We determine the pressure at which HfRhGe (P-62m) has a mean nearest-neighbour distance of 2.5866 Å. The tolerance is 0.0020 Å. Calculations use r2SCAN as implemented in VASP. Calculations are available only at 0, 2, 4, 6 and 8 GPa.

At 0 GPa, the first calculation yields 2.6035 Å. The result to date is too high. The next step follows from the fact that pressure usually brings the atoms closer together. Setting 4 GPa gives 2.5869 Å. The target, 2.5866 Å, is thus met within the tolerance. In total the search took two runs.